## Locating a crystal with a given volume per atom among crystals of space group I4/mmm

A volume per atom of 21.5 Å³ is wanted, within 0.6 Å³. The candidates are 13 crystals of space group I4/mmm. Each is calculated in turn, with SevenNet-0+D3(BJ) in SevenNet.

The table below gives the known mean atomic mass of every candidate.

```
candidate      mean atomic mass (u)
Ag3Cl2F                        68.9
Sc2AlN3                        26.5
Cs2AlInBr2Cl4                  70.9
Ba2HfS4                        83.1
Ba4Zr2HfPbO12                  65.5
KCuO                           39.5
RbCuO                          55.0
Rb2HgF4                        63.9
CaC2                           21.4
Ba4CaO5                        66.9
NaCuO                          34.2
RbAgO                          69.8
BaSrCa2Ti4O12                  34.4
```

The choice is guided by earlier results for crystals of space group I4/mmm. In these, a higher mean atomic mass mostly went with a larger volume per atom.

A first calculation is made for KCuO. It gives 19.2 Å³. Too low a value is found. Next comes RbCuO, whose mean atomic mass is higher, at 55.0 u. The result is 21.4 Å³. The target of 21.5 Å³ is met by this crystal. The search stops here.